Which share of Li replaced by Na brings the bulk modulus of LiH (rock salt) to 26.04 GPa? We accept anything within 0.60 GPa. To find out, we run PBEsol in Quantum ESPRESSO. The catch is that runs exist for 0, 25, 50, 75 and 100 % and for nothing in between.

At 50 %, the first run gives 28.97 GPa. The value is above the target. We do not yet know the direction, so the next run is at 25 %. That gives 32.52 GPa. The last two runs define a straight line. That line reaches the target around 71 %. So we go to 75 %, which gives 26.03 GPa. The target of 26.04 GPa is met. The setting is 75 %, with 26.03 GPa.

Here are all the runs from above, in the order they were made.

```
share replaced (%)  bulk modulus (GPa)
50                               28.97
25                               32.52
75                               26.03
```